One by one, 11 crystals that contain hafnium are calculated with PW91 in SIESTA 5.4.2, with the goal of finding a density of 6.14 g/cm³ within 0.20 g/cm³.

The known mean atomic mass of each candidate is shown below.

```json
[
  {"candidate": "Ba2HfTiO6 (Amm2)", "mean atomic mass (u)": 60},
  {"candidate": "HfPbO3 (cubic perovskite)", "mean atomic mass (u)": 87},
  {"candidate": "HfTaC2 (R-3m)", "mean atomic mass (u)": 96},
  {"candidate": "ZrHfNb2O8 (Pmm2)", "mean atomic mass (u)": 49},
  {"candidate": "HfSi (Cmmm)", "mean atomic mass (u)": 103},
  {"candidate": "Hf2TiN3 (P2/m)", "mean atomic mass (u)": 74},
  {"candidate": "Hf4Ti2CN5 (P-3m1)", "mean atomic mass (u)": 74},
  {"candidate": "SrCaHf2O6 (P4/mmm)", "mean atomic mass (u)": 58},
  {"candidate": "HfO2 (rutile)", "mean atomic mass (u)": 70},
  {"candidate": "Ba2SrHf3O9 (P4/mmm)", "mean atomic mass (u)": 69},
  {"candidate": "LiHf2AlO6 (Pmm2)", "mean atomic mass (u)": 49}
]
```

Earlier results for crystals that contain hafnium show that those with a higher mean atomic mass mostly have a higher density. This trend guides the choice among the candidates.

1. The search starts with Hf4Ti2CN5, whose density is found to be 10.91 g/cm³.
2. Since the value is too high, we move to a crystal with a lower mean atomic mass, namely LiHf2AlO6 at 49 u. Its result is 6.27 g/cm³.

The search thus ends with this crystal, which matches the target of 6.14 g/cm³ within the tolerance. In total it took two runs.